The goal is a minimum direct gap of 3.99 eV, within 0.10 eV. The candidates are 14 crystals of space group Pmn2_1. We calculate them one after the other with PBE, using CP2K. We already know the mean nearest-neighbour distance of every candidate from earlier calculations:

| candidate | mean nearest-neighbour distance (Å) |
|---|---|
| SnSiO4 | 1.8756 |
| ScTaO4 | 1.9106 |
| AlGaO3 | 1.7555 |
| InAlN2 | 1.9659 |
| LaNbO4 | 2.0423 |
| LaTaO4 | 1.9672 |
| TaNbS5 | 2.2678 |
| YTaO4 | 1.9421 |
| AlHO2 | 1.3692 |
| YNbO4 | 2.0050 |
| HfGeO4 | 1.9631 |
| Al2AsP | 2.4086 |
| PbSO4 | 1.6714 |
| CdHgS2 | 2.5885 |

This rule holds for crystals of space group Pmn2_1 in earlier results: if the mean nearest-neighbour distance is larger, the minimum direct gap is mostly smaller. It guides the search.

The first candidate is YNbO4. The calculation gives 2.71 eV. Too low. We move to a smaller mean nearest-neighbour distance and choose AlGaO3, whose mean nearest-neighbour distance is 1.7555 Å. The result is 2.32 eV. For AlGaO3, the value went the wrong way. The rule of thumb does not hold here. The mean nearest-neighbour distance is not the only factor. The search goes on. With the last value too low, AlHO2 is taken next, as its mean nearest-neighbour distance (1.3692 Å) is smaller. The calculation yields 5.74 eV. From the last two points, a straight line suggests a mean nearest-neighbour distance near 1.5669 Å. We take PbSO4, which has 1.6714 Å. The result is 3.98 eV. This is the crystal we were looking for.